### Finding a crystal with a given band gap among crystals that contain gallium

The question here is which of 13 crystals that contain gallium has a band gap of 1.519 eV, to within 0.100 eV. We calculate the band gap for one candidate at a time with PBE+D2 in Quantum ESPRESSO. The geometries used here come from an earlier relaxation with PBEsol.

Below, each candidate is listed with its known mean atomic mass.

```
candidate           mean atomic mass (u)
Al2GaInS6 (P-3m1)                  43.09
Al2GaInO6 (Cm)                     33.45
Ga4SbP3 (P-43m)                    61.70
Al2GaInSe6 (P-3m1)                 71.23
ScGaN2 (R-3m)                      35.67
AlGa2Sb2P (I-4m2)                  73.49
Ga2O3 (R-3c)                       37.49
GaBSbP (R3m)                       58.32
GaInSbP (Pmm2)                     84.32
Al2GaIn3N6 (Cm)                    46.02
Al4GaAs5 (Imm2)                    55.23
GaNi3 (Cu3Au type)                 61.45
GaAlN2 (P3m1)                      31.18
```

The choice is guided by earlier results for crystals that contain gallium, in which candidates with a higher mean atomic mass mostly have a smaller band gap.

For GaAlN2, the first candidate, the calculated band gap is 2.922 eV. Since the value is too high, a crystal with a higher mean atomic mass comes next. That is Al4GaAs5, at 55.23 u, and it yields 1.442 eV. This is the crystal in question, found after two runs.